Finding the shear strain between [001] and [110] that gives Ca (fcc) a target mean nearest-neighbour distance

Which shear strain between [001] and [110] brings the mean nearest-neighbour distance of Ca (fcc) to 3.862 Å, within 0.003 Å? The answer is sought with vdW-DF in SIESTA. Calculations are available only at the following settings: 0, +1.5, +3 and +4.5 %.

Starting at 0 %, the run gives 3.885 Å. Starting at an extreme setting gave a value above the target. The remaining candidates therefore all lie on one side, and +1.5 % is tried next. The result is 3.864 Å. That falls within the tolerance, which ends the search. It took two runs in total.